This search uses PBEsol in VASP 6.6.1 to find the strain along [010] under uniaxial stress at which HfTi3O8 (Cmmm) reaches a density of 5.794 g/cm³ within 0.007 g/cm³. The calculations can only be run at the following settings: -1.5, -0.75, 0, +0.75 and +1.5 %.

To start, we try 0 %, which gives 5.744 g/cm³. The result so far is too low. Since stretching a crystal usually lowers its density, the next setting should lie on the side that corrects this, so we ran -0.75 %, which gave 5.776 g/cm³. Drawing a straight line through the last two results, we expect the target near -1.17 %. We take the closest setting we can, -1.5 %, and get 5.809 g/cm³. Neither -1.5 % nor -0.75 % gives a result within the tolerance, although the target of 5.794 g/cm³ lies between them and they are neighbours among the available settings. We therefore take -1.5 % as the closest, with 5.809 g/cm³. If the result changed linearly between the two, the target would be reached at about -1.16 %.